Our aim is to tune the pressure until the minimum direct gap of HfSi2GeO8 (Pmmm) equals 2.45 eV within 0.01 eV, with every step computed using r2SCAN in GPAW 26.7.0. The calculations, however, can only be carried out at 0, 5, 10 and 20 GPa, and at no other settings.

We begin at 0 GPa, where the calculation yields 2.34 eV. With the first setting at the end of the range giving a value that is too low, there is only one direction left in which to look. The search therefore continues with 10 GPa, which yields 2.45 eV. Since this is within the tolerance, no further runs are needed, and the search ends after two runs.